Using rev-vdW-DF2 in VASP, I looked for the biaxial strain in the (0001) plane at which the band gap of WTe2 (P6_3/mmc) equals 0.71 eV to within 0.01 eV. Only the following settings could be computed: -4.5, -3, -1.5 and 0 %.

My first run, at -4.5 %, gives 0.57 eV. Because I had started at an extreme setting and fallen short, there was only one direction left to go. I moved to -1.5 % and obtained 0.71 eV. Since this is within the tolerance, there was no need for another run.